Strain along [010] under uniaxial stress as a handle on the mean nearest-neighbour distance of Ti2V2Si3Ge (Pm)

Here's a search for the strain along [010] under uniaxial stress at which Ti2V2Si3Ge (Pm) has a mean nearest-neighbour distance of 2.4824 Å (tolerance 0.0010 Å). All runs are PBE, done in VASP. We can only run at -2, -1, 0, +1 and +2 %, which means the closest match among those is the best we can report.

At 0 %, the first calculation comes out at 2.4754 Å. The value so far is too low. Since stretching a crystal usually moves its atoms apart, the next setting to try is +1 %, which gave 2.4818 Å. Good enough, as it's inside the tolerance, and the search ends there.